**On the biaxial strain in the (0001) plane at which VCrO3 (R32) attains a set mean nearest-neighbour distance**

Target: a mean nearest-neighbour distance of 2.0261 Å for VCrO3 (R32), within 0.0020 Å, reached by adjusting the biaxial strain in the (0001) plane. Each run is a MACE-MPA-0 calculation in MACE 0.3.16. Calculations are possible at -1, 0, +1 and +2 % and at no other setting.

First, +2 % is tried, giving 2.0381 Å.
So far the result is too high. It is known that stretching a crystal usually moves its atoms apart. The next setting was therefore +1 %, which gave 2.0274 Å.
The target is reached within the tolerance, and the search is stopped.